# Finding the right biaxial strain in the (0001) plane for a target elastic constant C12 of GeSiC2 (R3m)

We want to find the biaxial strain in the (0001) plane at which GeSiC2 (R3m) has an elastic constant C12 of 65.1 GPa, to within 2.0 GPa. The calculations use PBEsol in Quantum ESPRESSO 7.5. In this set of calculations, runs are possible at 0, +0.8, +1.6 and +2.4 % and nowhere in between.

The first run, at 0 %, gives 75.6 GPa. We started at the edge of the range and landed too high. From here the search can only go one way, so we try +1.6 %. This gives 53.1 GPa. A linear estimate from the last two points puts the target near +0.75 %, so we run at +0.8 %, the closest setting, and get 64.1 GPa. That is within the tolerance, so the search ends here after three runs.

The following table gathers the runs discussed above and keeps the order in which they were run.

| strain (%) | C12 (GPa) |
|---|---|
| 0 | 75.6 |
| 1.6 | 53.1 |
| 0.8 | 64.1 |